# Finding the biaxial strain in the (110) plane that gives LaGdAg4Sn4 (P4mm) the wanted mean nearest-neighbour distance

Task: find the biaxial strain in the (110) plane at which the mean nearest-neighbour distance of LaGdAg4Sn4 (P4mm) reaches 2.8425 Å, within 0.0008 Å. We answer this with SevenNet-0 calculations in SevenNet. The available settings are -1, 0, +1 and +2 %. No other values can be used.

First we calculate at 0 %. This gives 2.8556 Å. With -1 % we get 2.8426 Å. We chose this setting because the last value was too high and stretching a crystal usually moves its atoms apart. The result is within the tolerance. The search is done.